Here there are 13 crystals of space group Cm, and the goal is the one whose maximum zone-centre phonon frequency without LO shift comes to 518.6 cm⁻¹, within 20.0 cm⁻¹. Each candidate is calculated separately with MACE-MPA-0+D3(BJ), using MACE.

To guide the choice, this is the mean atomic mass of every candidate, already known:

```
candidate,mean atomic mass (u)
Al2In3As5,77.3
Sc3Al4GaN8,26.5
Ca4TeSe3,65.6
Al6Se5S,49.1
NaLaZr2O6,44.0
Ga6Se5S,70.4
Ga6SbAsP4,61.6
Sb4AsTe4Br,115.2
In6Se5S,93.0
MgSn5O6,59.5
BiSb3Se6,104.8
Y4S5O,53.2
ScAl2InO6,31.0
```

Earlier results for crystals of space group Cm show that a higher mean atomic mass mostly goes with a lower maximum zone-centre phonon frequency without LO shift, and we use that to pick the next candidate. The first candidate is Ga6SbAsP4, with a maximum zone-centre phonon frequency without LO shift of 370.1 cm⁻¹. We're below the target, so we pick NaLaZr2O6, whose mean atomic mass of 44.0 u is lower. That gives 792.5 cm⁻¹. The linear estimate from the last two results is a mean atomic mass of about 55.4 u. Of those left, Y4S5O is nearest, with 53.2 u, and it comes out at 501.6 cm⁻¹. That matches the target of 518.6 cm⁻¹, so this is the crystal the search was after.